## Share of S replaced by Te and the band gap of GeSnS3 (P2_1/c): locating a target value

We want the band gap of GeSnS3 (P2_1/c) to be 0.16 eV, within 0.04 eV. The question is which share of S replaced by Te gives this. Calculations with rVV10 in the unnamed code answer it. The runs can be done at 0, 16.7, 50, 75 and 100 %. No other settings are possible.

First, a run at 75 %. This gives 0.28 eV. We are too high, but one run cannot show the way. The next run is at 50 %. It gives 0.31 eV.

The value moved away from the target. We therefore try 100 % instead. It gives 0.17 eV. This value is close enough to the target of 0.16 eV. The search stops here.